At what biaxial strain in its plane does the minimum direct gap of GeSb2Te2Se2 (single layer) come to 0.759 eV, within 0.010 eV? To find out, we ran TPSS calculations in VASP at several settings. Before these calculations, all structures were relaxed with PBEsol. Because runs can only be done at -1.5, -0.75, 0, +0.75 and +1.5 %, the question has to be settled at one of these settings.

A first run at 0 % comes out at 0.653 eV. Because the result is too low and the trend is not yet known, a second calculation follows at -0.75 %, with 0.706 eV. A straight line through the last two runs reaches the target at about -1.50 %. The nearest available setting is -1.5 %, and it gives 0.754 eV. This lies within the tolerance of the target, so the search ends here, after three runs.